The task is to find the biaxial strain in the (001) plane at which HfSnO4 (Cmmm) has a static permittivity of 17.49. A deviation of 0.08 is allowed. Each run uses LDA in the unnamed code. The runs are limited to 0, +1, +2 and +3 %.

The first setting tried is 0 %. It yields 17.23. The first run was made at an extreme setting. Its result was too low. That leaves only the settings on one side. The next choice is +2 %, which gives 17.97. By a straight line through the last two points, the target lies at about +0.7 %. We run at +1 %, the nearest setting. This gives 17.48. This result matches 17.49 within the tolerance. So the search is complete.

The table below lists all runs described above, in the order in which they were made.

```
strain (%)  static relative permittivity
0                                  17.23
2                                  17.97
1                                  17.48
```